**Adjusting biaxial strain in the (001) plane to reach a target minimum direct gap in SnO2 (rutile)**

Target for this search: a minimum direct gap of 0.806 eV for SnO2 (rutile), within 0.020 eV, set by choosing the biaxial strain in the (001) plane. The runs are done with PBEsol in Quantum ESPRESSO. We can run the calculations at -1.5, 0, +1.5 and +3 %, and at no other settings.

A first run at 0 % comes out at 0.917 eV. That is too high, and one run does not show which way to go, so a second run follows at −1.5 %. It gives 1.054 eV. A straight line through the last two runs reaches the target at about +1.2 %. The nearest available setting is +1.5 %, which gives 0.793 eV. The search is complete after three runs, since the value meets the tolerance.